Among 11 crystals of space group Pmm2, one is sought whose minimum direct gap equals 2.04 eV within 0.07 eV. The candidates are calculated one after the other with PBEsol in the unnamed plane-wave code.

The table below lists the formation energy of each candidate, as obtained in earlier calculations.

\begin{tabular}{lr}
\hline
candidate & formation energy (eV/atom) \\
\hline
Sr2TiSnO6 & -2.7578 \\
W3SeO12 & -1.6663 \\
Al6Sb3AsP2 & -0.2730 \\
BaSrZrTiO6 & -3.2827 \\
Cs2Pb2Br3Cl3 & -1.4779 \\
Sr2NbBiO6 & -2.4166 \\
Sr3ZrSn2O9 & -2.6302 \\
ZrHf2SnO8 & -3.0307 \\
Ca2TaBiO6 & -2.4313 \\
BaZr2PbO6 & -2.9496 \\
RbLaSeO & -1.9703 \\
\hline
\end{tabular}

The choice is guided by earlier results for crystals of space group Pmm2: where the formation energy is higher, the minimum direct gap mostly takes a smaller value.

For W3SeO12, the first candidate, the calculation gives 1.06 eV. To raise the result, the search moves to a lower formation energy: Sr2TiSnO6, with -2.7578 eV/atom, gives 2.88 eV. The last two results suggest, by a linear estimate, a formation energy of about -2.2540 eV/atom. Sr2NbBiO6 is closest among those left, at -2.4166 eV/atom. It yields 2.03 eV. The result matches the target of 2.04 eV within the tolerance, so this crystal is the one looked for, found after three runs.